We search among 12 crystals of space group Cm that contain phosphorus for one with a formation energy of -0.319 eV/atom within 0.020 eV/atom, computing one candidate after the other with LDA in CP2K.

For each candidate, the table gives the volume per atom known from earlier calculations.

<table>
<tr><th>candidate</th><th>volume per atom (Å³)</th></tr>
<tr><td>Al6As5P</td><td>21.9</td></tr>
<tr><td>Ga3AsP2</td><td>20.5</td></tr>
<tr><td>B3AsP2</td><td>11.9</td></tr>
<tr><td>AlGa3P4</td><td>19.8</td></tr>
<tr><td>Al5GaSb2P4</td><td>22.4</td></tr>
<tr><td>AlGaIn3As3P2</td><td>24.2</td></tr>
<tr><td>AlGaIn3P5</td><td>22.7</td></tr>
<tr><td>In3AsP2</td><td>25.8</td></tr>
<tr><td>GaIn4BP6</td><td>21.4</td></tr>
<tr><td>Al3AsP2</td><td>20.7</td></tr>
<tr><td>In7As2P3N2</td><td>22.3</td></tr>
<tr><td>Al2B3PN4</td><td>10.7</td></tr>
</table>

For crystals of space group Cm that contain phosphorus, earlier results link a larger volume per atom mostly to a higher formation energy. We pick candidates with this in mind.

The first candidate is Al6As5P, and its formation energy comes out as -0.521 eV/atom. Since the value is too low, we choose In3AsP2, with a larger volume per atom of 25.8 Å³, and obtain -0.206 eV/atom. A straight line through the last two results places the target at a volume per atom of about 24.4 Å³. Among the remaining candidates, AlGaIn3As3P2 comes nearest, with 24.2 Å³, and gives -0.295 eV/atom. Fitting a straight line to the last two results places the target at a volume per atom of about 23.8 Å³. AlGaIn3P5, at 22.7 Å³, is the closest of those left, and its result is -0.330 eV/atom. That matches the target -0.319 eV/atom within the tolerance, and the search stops at this crystal after four runs.